Using GPAW 26.7.0 with PBEsol, we look for the biaxial strain in the (001) plane at which the density of SiGe5N8 (I-4) comes to 5.331 g/cm³, to within 0.005 g/cm³. Sampling is restricted to -0.75, 0, +0.75 and +1.5 %, with nothing in between.

With 0 % as the starting point, the value is 5.365 g/cm³. So far the result is too high. Because stretching a crystal usually lowers its density, the search turns to +1.5 %. The run there gives 5.299 g/cm³. Following a straight line through the last two runs leads to about +0.77 %. At +0.75 %, nearest to that, the result is 5.332 g/cm³. This falls within the tolerance, so the search for 5.331 g/cm³ ends with three runs.